**Which of the crystals of space group Pc has the desired band gap?**

Which of 8 crystals of space group Pc has a band gap of 1.8 eV, within 0.1 eV? To find out, the band gap is calculated for one candidate at a time with LDA in CP2K. The structures used here were not relaxed with the same method but had been relaxed beforehand with PBEsol.

For each candidate, the mean atomic mass is known in advance, as shown in the following table.

```
candidate,mean atomic mass (u)
ZrVSe4,76.34
Ga3InO6,42.00
Sc3InO6,34.57
Al3InO6,29.18
Mg2SiSnN4,31.43
Mg2SiGeN4,25.67
ZrTiO4,33.85
VMo3C2,60.47
```

For crystals of space group Pc, earlier results suggest that the mean atomic mass and the band gap tend to move in opposite directions: a higher mean atomic mass mostly comes with a smaller band gap. This guides the choice of candidates.

Our first calculation is for Sc3InO6, and it returns a band gap of 3.7 eV. Being above the target, the result points toward a higher mean atomic mass, so we calculate Ga3InO6 (42.00 u) and find 1.8 eV. This is within the tolerance around the target of 1.8 eV, so the crystal sought has been found.